Which of 15 crystals that contain phosphorus has a basal-plane lattice thermal conductivity at 300 K of 40.9 W/(m K), within 4.0 W/(m K)? We calculate the basal-plane lattice thermal conductivity at 300 K one candidate at a time with PET-OMat-S in UPET 0.3.1.

Previous calculations supply the Debye temperature for all candidates. We list them here.

```
candidate  structure  elastic Debye temperature (K)
Al2InAsP2      I-4m2                            377
CdP2O6         P-31m                            611
In6SbP5         P3m1                            256
AlIn2P3        I-4m2                            345
SrMg2AsP        P3m1                            380
Al2SbP         P-4m2                            363
AlGa2As2P      I-4m2                            364
In5SbAs3P        R3m                            226
Al3AsP2        P-4m2                            472
Al3As2P        I-4m2                            423
B2SbP          P-4m2                            606
GaBPN           P3m1                            733
Al5InP6         P3m1                            466
AlGa2Sb2P       P3m1                            293
Al6P5N          P31m                            565
```

Earlier results for crystals that contain phosphorus suggest a rule of thumb. If the Debye temperature is higher, the basal-plane lattice thermal conductivity at 300 K is mostly higher as well, and this steers the search.

For In5SbAs3P, the first candidate, we get 8.1 W/(m K).

Since the value is too low, we try AlIn2P3, which has a higher Debye temperature (345 K). It gives 32.9 W/(m K).

Fitting a straight line to the last two results gives about 383 K for the Debye temperature. The closest candidate left is SrMg2AsP (380 K), which yields 5.4 W/(m K).

SrMg2AsP moves the result away from the target, which shows the limits of the Debye temperature as a guide. Since the value is too low, we try Al3AsP2, which has a higher Debye temperature (472 K). It gives 46.9 W/(m K).

A straight line through the last two results puts the target at a Debye temperature of about 459 K. Of the crystals left, Al5InP6 comes nearest, with 466 K. It gives 43.4 W/(m K).

This is the crystal we look for, and no further candidates are needed.